The aim is to find the share of In replaced by Al that brings the Poisson's ratio of InP (zinc blende) to 0.282 within 0.001. We calculate this with PBE+D4 in VASP. We compute this quantity only at 0, 25, 50, 75 and 100 %.

The search begins at 100 %, which yields 0.274. The search starts at one end of the range, where the value turns out too low. The remaining settings all lie on one side, and the run with 50 % returns 0.287.

From a linear estimate, the target lies at about 69 %. The nearest setting we can use is 75 %, and it yields 0.282. This result lies within the tolerance, and the search ends.